# Protocol: finding a chosen minimum direct gap within a set of sheets that contain scandium

This experiment searches 10 sheets that contain scandium for a minimum direct gap of 1.05 eV, allowing 0.05 eV either way. Each candidate is calculated separately with r2SCAN, using the unnamed code. The following values of mean nearest-neighbour distance come from earlier calculations on the candidates.

```json
[
  {"candidate": "Sc6Te4Se4S", "mean nearest-neighbour distance (Å)": 2.74},
  {"candidate": "ScGeSbTe4", "mean nearest-neighbour distance (Å)": 2.89},
  {"candidate": "Sc2TeSeS", "mean nearest-neighbour distance (Å)": 2.65},
  {"candidate": "ScBiSb2Se6", "mean nearest-neighbour distance (Å)": 2.73},
  {"candidate": "Sc3BiTe5Se", "mean nearest-neighbour distance (Å)": 2.83},
  {"candidate": "ScBiSb2S6", "mean nearest-neighbour distance (Å)": 2.56},
  {"candidate": "Sc2SnTe4", "mean nearest-neighbour distance (Å)": 2.96},
  {"candidate": "Sc3AsTe5Se", "mean nearest-neighbour distance (Å)": 2.75},
  {"candidate": "ScTeCl", "mean nearest-neighbour distance (Å)": 2.45},
  {"candidate": "ScBiSb2Te6", "mean nearest-neighbour distance (Å)": 2.96}
]
```

Earlier results for sheets that contain scandium show that those with a larger mean nearest-neighbour distance mostly have a smaller minimum direct gap. This guides the choice of the next candidate. The first candidate is Sc2TeSeS, with a minimum direct gap of 1.67 eV. The value is too high. We move to a larger mean nearest-neighbour distance and take Sc3BiTe5Se (2.83 Å), which gives 1.21 eV. A straight line through the last two results puts the target at a mean nearest-neighbour distance of about 2.89 Å. Of the remaining candidates, ScGeSbTe4 comes nearest (2.89 Å), and it gives 0.20 eV. The search ends here without a match. From the results so far and the rule that guided the search, the wanted crystal should have a mean nearest-neighbour distance between 2.83 Å and 2.89 Å, but none of the untried candidates falls in that range. The closest result was that of Sc3BiTe5Se, with 1.21 eV.